Finding the strain along [001] under uniaxial stress that gives RuO4 (C2/c) a desired volume per atom

To find out which strain along [001] under uniaxial stress gives RuO4 (C2/c) a volume per atom of 14.444 Å³, within 0.010 Å³, we carry out a series of r2SCAN+D3(BJ) calculations in VASP 6.6.1. Calculations are available only at the following settings: -1.6, -0.8, 0, +0.8 and +1.6 %.

Starting at 0 %, the result is 14.552 Å³.

With the result too high, we can rely on a simple physical fact: stretching a crystal usually gives it more volume. The setting that this suggests next is −0.8 %, and it gives 14.496 Å³.

A linear estimate from the last two points puts the target near −1.54 %, so we run at −1.6 %, the closest setting, and obtain 14.441 Å³.

Since this agrees with 14.444 Å³ within the tolerance, the search is complete after three runs.

For reference, all of the runs discussed so far are collected in the following table in the order in which they were made.

\begin{tabular}{lr}
\hline
strain (\%) & volume per atom (Å³) \\
\hline
0 & 14.552 \\
-0.8 & 14.496 \\
-1.6 & 14.441 \\
\hline
\end{tabular}